Search over pressure for a target mean nearest-neighbour distance in CaCuO2 (P4/mmm)

The aim is to find the pressure for which CaCuO2 (P4/mmm) has a mean nearest-neighbour distance of 1.996 Å, with a tolerance of 0.003 Å. Each run is a calculation with r2SCAN in the unnamed plane-wave code. Calculations are available only at the following settings: 0, 5, 10 and 20 GPa.

The search begins with a run at 0 GPa. The result is 2.059 Å. Given that the value is too high and that pressure usually brings the atoms closer together, the appropriate next setting is 10 GPa. It yields 2.023 Å. From a linear estimate based on the last two runs, the target should lie at about 17.5 GPa. Running at 20 GPa, the closest available setting, gives 1.995 Å. Since this is within the tolerance, the search is complete.

Here are all the runs from this section, in the order they were made.

```
pressure (GPa)  mean nearest-neighbour distance (Å)
0                                             2.059
10                                            2.023
20                                            1.995
```